## Screening crystals that contain tin for a target maximum zone-centre phonon frequency without LO shift

We search 12 crystals that contain tin for a maximum zone-centre phonon frequency without LO shift of 938.0 cm⁻¹. The tolerance is 30.0 cm⁻¹. Candidates are calculated one after the other with PET-MAD-S 1.6 in UPET.

The known mean atomic masses of the candidates are as follows.

<table>
<tr><th>candidate</th><th>structure</th><th>mean atomic mass (u)</th></tr>
<tr><td>Cu3Ag3Sn2</td><td>Pm</td><td>94</td></tr>
<tr><td>Si3SnSe8</td><td>P-4</td><td>70</td></tr>
<tr><td>Si4Ge2SnC3</td><td>R3m</td><td>41</td></tr>
<tr><td>Ge3Sn2Te5</td><td>C2/m</td><td>109</td></tr>
<tr><td>Si2Ge3Sn</td><td>P3m1</td><td>65</td></tr>
<tr><td>Sn5Te3S2</td><td>I4/mmm</td><td>104</td></tr>
<tr><td>PtSn2</td><td>fluorite</td><td>144</td></tr>
<tr><td>Si6SnPb</td><td>R3m</td><td>62</td></tr>
<tr><td>TaSi8SnC10</td><td>R3m</td><td>32</td></tr>
<tr><td>SnPbSe2</td><td>R-3m</td><td>121</td></tr>
<tr><td>Si4SnC</td><td>Imm2</td><td>41</td></tr>
<tr><td>Au4SnSb</td><td>R3</td><td>171</td></tr>
</table>

This trend holds for crystals that contain tin in earlier results: a higher mean atomic mass mostly means a lower maximum zone-centre phonon frequency without LO shift. It guides the next choice.

1. We start with Si4Ge2SnC3. It gives 846.8 cm⁻¹.
2. Since the value is too low, we try TaSi8SnC10. Its mean atomic mass of 32 u is lower. The result is 919.9 cm⁻¹.

The result is close enough to 938.0 cm⁻¹, so this is the crystal looked for.